**Pressure required for a target lattice parameter c in Pt8Bi2Te (P4/mmm)**

The pressure at which the lattice parameter c of Pt8Bi2Te (P4/mmm) reaches 12.63 Å, within 0.01 Å, is sought by calculations with PET-OMAD-S in UPET 0.3.1. Calculations can be carried out at 0, 1.5, 3 and 4.5 GPa and at no other settings.

The initial calculation is performed at 0 GPa and yields 12.78 Å. The value obtained so far is too high. Since pressure usually shortens the lattice parameters, 1.5 GPa was run next, and 12.71 Å was obtained. By linear estimate, the target should be reached at about 3.2 GPa. The next run is therefore made at 3 GPa, which gives 12.63 Å. This lies within the tolerance of the target, and the search is stopped here.